Finding a target transverse speed of sound among crystals that contain chromium

This search looked among 15 crystals that contain chromium for one with a transverse speed of sound of 2.92 km/s, within 0.08 km/s. Candidates were calculated one after another using SevenNet-l3i5 in SevenNet.

Known values of mean atomic mass for the candidates are listed below.

| candidate | structure | mean atomic mass (u) |
|---|---|---|
| Hf4Cr2C3N3 | Pm | 75 |
| TaCrC2 | R-3m | 64 |
| CrNi3 | P-6m2 | 57 |
| Cr3Si | Fm-3m | 46 |
| CrMoN2 | Cm | 44 |
| CrW3O12 | P4/mmm | 50 |
| Cr3NiAs4 | P-3m1 | 64 |
| CrMoC | P3m1 | 53 |
| CrFeCoMo3B4 | Pm | 50 |
| TiCr2Ge6 | C222 | 65 |
| Cr2Ga | I4/mmm | 58 |
| CrW3MoN5 | P3m1 | 77 |
| MnCrSe2 | P4/mmm | 66 |
| Ti4CrN5 | I4/m | 31 |
| ZrCrN2 | P-3m1 | 43 |

In earlier results for crystals that contain chromium, those with a higher mean atomic mass mostly had a lower transverse speed of sound, and this trend guided the search. The search started from MnCrSe2, which gave 2.09 km/s. The value fell short of the target, so the search moved to a lower mean atomic mass, taking CrMoC (53 u). It gave 3.11 km/s. The straight line through the two latest results met the target at a mean atomic mass of about 55 u, and CrNi3, at 57 u, was the nearest candidate left. It gave 2.91 km/s. The value was within the tolerance, so this crystal was taken as the result of the search.